At which biaxial strain in the (001) plane does the Fermi velocity of In2BiBr (Imm2) reach 6.696 ×10⁵ m/s, within 0.030 ×10⁵ m/s? I answer this with PBEsol calculations in the unnamed code. Available settings: 0, +0.75, +1.5 and +2.25 %. Calculations at other settings are not possible.

At +2.25 %, the result is 6.394 ×10⁵ m/s. My first run used the setting at one end of the range, and its result came out too low. That leaves only settings on one side, so I ran +0.75 % next, which gives 6.677 ×10⁵ m/s. The value is close enough to 6.696 ×10⁵ m/s, so I end the search after two runs.